Here the goal is a density of states near the Fermi level of 1.111 states/eV per atom for TiRh (P4/mmm), to within 0.008 states/eV per atom, by adjusting the biaxial strain in the (001) plane. I did the calculations with r2SCAN in GPAW. Runs are only possible at -2, -1, 0, +1 and +2 %, so I'll stick to those.

I started at 0 % and got 1.178 states/eV per atom. That is too high, and one run doesn't tell me which way to go, so I made a second run at −2 %. It gives 1.111 states/eV per atom. That falls inside the tolerance, and the search took two runs in total.